Longitudinal speed of sound as a selection criterion for crystals that contain nitrogen

A longitudinal speed of sound of 7.30 km/s, within 0.10 km/s, is the target of this search among 11 crystals that contain nitrogen. For each candidate, the longitudinal speed of sound is obtained from a separate MACE-MPA-0 calculation in MACE. Before the search, the mean atomic mass of each candidate is already available, as shown in the following table.

| candidate | mean atomic mass (u) |
|---|---|
| V5CN4 (R-3m) | 32.3 |
| AlIn2P2N (Pm) | 55.4 |
| Lu2In3N5 (Immm) | 76.4 |
| Zr2TiNbN4 (Pmmm) | 47.4 |
| Hf3Nb2Cr3N8 (Pm) | 61.8 |
| YScAl2N4 (P1) | 30.5 |
| ZrHf2WN4 (P3m1) | 86.0 |
| Hf2SeN (Pmm2) | 112.5 |
| Y3InN (Pm-3m) | 79.1 |
| ScGa3In2N6 (P31m) | 47.3 |
| Ti3AlN4 (R-3m) | 28.3 |

Earlier results for crystals that contain nitrogen show that those with a higher mean atomic mass mostly have a lower longitudinal speed of sound. This is used to guide the choice of candidates.

As the first candidate, Ti3AlN4 is calculated, and its longitudinal speed of sound comes out as 9.29 km/s. The last result exceeds the target. A candidate with a higher mean atomic mass is therefore calculated: AlIn2P2N (55.4 u), which yields 5.12 km/s. Drawing a straight line through the last two points, the target should sit near a mean atomic mass of 41.2 u. ScGa3In2N6 is nearest among those left, with 47.3 u, and comes out at 5.65 km/s. The last result falls short of the target. A candidate with a lower mean atomic mass is therefore calculated: YScAl2N4 (30.5 u), which yields 7.27 km/s. This is within the tolerance around the target of 7.30 km/s, so this crystal is the one sought. The search is ended after four runs.